The target is a band gap of 2.249 eV for MgHgTe2 (I-42d), within 0.010 eV. To find the thickness of a film with (110) faces that gives it, runs with HSE06 in VASP were made. For this search, the permitted settings are 6.8, 9.1, 11.4 and 13.7 Å and no others.

Starting at 11.4 Å, the calculation yields 2.087 eV. Since the value is too low and the direction is not yet known, a second run follows at 6.8 Å, giving 2.247 eV. Since the result falls within the tolerance of the target, the search ends.